This brief records a search for the pressure that brings the volume per atom of Al7As2P3N2 (Cm) to 16.69 Å³, to within 0.09 Å³, using PBEsol as implemented in VASP. The admissible settings are limited to 0, 1.5, 3 and 6 GPa.

A first calculation is made at 0 GPa, with the result 17.46 Å³. At this stage the result is too high. It is known that pressure lowers the volume per atom. The search therefore moves to 3 GPa, where the value is 16.95 Å³. Moving further in the same direction, the next run is made at 6 GPa, with the result 16.51 Å³. The search ends without a suitable setting. Settings 3 GPa and 6 GPa are adjacent and bracket the target of 16.69 Å³, but both results fall outside the tolerance. Of the two, 6 GPa comes closest, at 16.51 Å³. A straight line between them would meet the target near 4.8 GPa.

The table below lists all runs described above, in the order in which they were carried out.

| pressure (GPa) | volume per atom (Å³) |
|---|---|
| 0 | 17.46 |
| 3 | 16.95 |
| 6 | 16.51 |